Using VASP with r2SCAN, we vary the biaxial strain in the (001) plane for NaPF6 (Fm-3m) until its band gap comes to 8.34 eV, within 0.02 eV. The setting can take the values 0, +1.5, +3 and +4.5 %, and runs at intermediate settings are not possible.

The search begins at 0 %, which gives 8.40 eV. Run one was made at the edge of the available settings. Its value was too high, which leaves settings on one side only. Setting +1.5 % comes next and gives 8.30 eV. Neither 0 % nor +1.5 % meets the tolerance, although the target of 8.34 eV lies between their results and the two settings are neighbours. The closest result is 8.30 eV, from +1.5 %. Drawing a straight line between both results gives about +0.9 % for the target.